At what biaxial strain in the (100) plane does the mean nearest-neighbour distance of Ga2In3As5 (Cm) reach 2.541 Å, to within 0.002 Å? We answer this with calculations using PBE in Quantum ESPRESSO 7.5. The set of available settings is limited to -3, -2, -1 and 0 %.

A first run at 0 % yields 2.545 Å.

At this stage the value is too high. We know that stretching a crystal usually moves its atoms apart, so we move to -1 % and obtain 2.535 Å. Although 2.541 Å falls between the results for -1 % and 0 %, neither is close enough, and there is no setting between them to try. We therefore report 0 %, at 2.545 Å, as the closest. Interpolating linearly between the two suggests the target would be reached at about -0.4 %.